# Searching among films with (10-10) faces for a target density of states near the Fermi level

The question here is which of 10 films with (10-10) faces has a density of states near the Fermi level of 0.28 states/eV per atom, within 0.01 states/eV per atom. The density of states near the Fermi level is calculated for one candidate at a time with r2SCAN in the unnamed code.

From earlier calculations, the mean nearest-neighbour distance is available for every candidate. These values appear in the table that follows.

```json
[
  {"candidate": "YZrN2(10-10)", "crystal structure": "R-3m", "film": "9.5 Å", "mean nearest-neighbour distance (Å)": 2.19},
  {"candidate": "ThAlRh(10-10)", "crystal structure": "P-62m", "film": "18.4 Å", "mean nearest-neighbour distance (Å)": 2.75},
  {"candidate": "Ta2AlC(10-10)", "crystal structure": "P6_3/mmc", "film": "8.0 Å", "mean nearest-neighbour distance (Å)": 2.28},
  {"candidate": "WMoN2(10-10)", "crystal structure": "P-3m1", "film": "7.3 Å", "mean nearest-neighbour distance (Å)": 2.09},
  {"candidate": "NbAl5(10-10)", "crystal structure": "P6_322", "film": "4.3 Å", "mean nearest-neighbour distance (Å)": 2.68},
  {"candidate": "NaCr2Ag3O4(10-10)", "crystal structure": "–", "film": "10 Å, Na at the surface", "mean nearest-neighbour distance (Å)": 2.04},
  {"candidate": "Ta5Nb10As6N9(10-10)", "crystal structure": "–", "film": "7 Å, As at the surface", "mean nearest-neighbour distance (Å)": 2.30},
  {"candidate": "Mo2C(10-10)", "crystal structure": "P-31m", "film": "18.0 Å", "mean nearest-neighbour distance (Å)": 2.08},
  {"candidate": "Li2Ga4PtRh(10-10)", "crystal structure": "R-3m", "film": "3.8 Å", "mean nearest-neighbour distance (Å)": 2.52},
  {"candidate": "ZrTa2N3(10-10)", "crystal structure": "P-62m", "film": "18.3 Å", "mean nearest-neighbour distance (Å)": 2.11}
]
```

Within films with (10-10) faces, earlier results show that the density of states near the Fermi level is mostly higher where the mean nearest-neighbour distance is larger. This tendency guides the selection. With Ta5Nb10As6N9(10-10) as the first candidate, the result is 0.47 states/eV per atom. Too high a result points to a smaller mean nearest-neighbour distance, and NaCr2Ag3O4(10-10), at 2.04 Å, is calculated next, yielding 0.28 states/eV per atom. This crystal is therefore the one that was sought.